In this exercise, the minimum direct gap of 8 crystals that contain selenium is calculated one at a time with r2SCAN in the unnamed code until one comes within 0.060 eV of 2.005 eV. Below, the known mean atomic mass of each candidate is listed:

```
candidate,mean atomic mass (u)
CdPb3Te2Se2 (R3m),143.4
Ca3SiSe (P3m1),45.5
CdAg2GeSe2S2 (Fmm2),77.9
Ca2Zn3Te3Se2 (R3m),81.7
Mg2TeSe (R3m),63.8
GeBi2Te2Se2 (Imm2),129.1
In2Se3 (Immm),93.3
Zn2Cd2Te3Se (C2),102.2
```

To pick the next candidate, we use a trend seen in earlier results for crystals that contain selenium: a higher mean atomic mass mostly comes with a smaller minimum direct gap.

Starting with GeBi2Te2Se2, the result is 0.264 eV. Too low. A lower mean atomic mass is needed, so Mg2TeSe (63.8 u) is next, giving 2.384 eV. Taking a straight line through the last two points, the target falls at a mean atomic mass of about 75.5 u. Nearest among the rest is CdAg2GeSe2S2 at 77.9 u, giving 0.536 eV. No untried candidate has a mean atomic mass between 63.8 u and 77.9 u, which is where the results so far and the search rule place the wanted crystal. With that, the search is over after three runs. The nearest value came from Mg2TeSe: 2.384 eV.